Candidates: 10 crystals that contain hafnium. Target mean nearest-neighbour distance: 2.219 Å, within 0.030 Å. Method: PBEsol in VASP, one candidate at a time.

Below, each candidate appears with its known mean atomic mass.

| candidate | structure | mean atomic mass (u) |
|---|---|---|
| Hf3Fe3GePb2 | P-6 | 132 |
| Hf5AlSiC3 | R3m | 98 |
| HfSiGe | C2/c | 93 |
| Zr2HfNiSi4 | Pm | 66 |
| Hf2Al3Ir | R-3m | 105 |
| Zr2HfGeO8 | C222 | 47 |
| Sr4Hf3NbO12 | P-1 | 59 |
| HfTiCr2N2 | Pm | 60 |
| ScHfN2 | R-3m | 63 |
| Zr3HfS8 | I-42m | 59 |

For crystals that contain hafnium, mean atomic mass and mean nearest-neighbour distance tend to rise together. Earlier results show a higher mean atomic mass mostly paired with a larger mean nearest-neighbour distance. This steers the choice.

The first candidate is HfSiGe. Its mean nearest-neighbour distance comes out at 2.659 Å.

Too high. Zr2HfGeO8, with a lower mean atomic mass of 47 u, comes next. It yields 1.977 Å.

Fitting a straight line to the last two points gives a mean atomic mass of about 63 u. ScHfN2, at 63 u, is the nearest match left. It yields 2.232 Å.

This is the crystal sought. The search ends after three runs.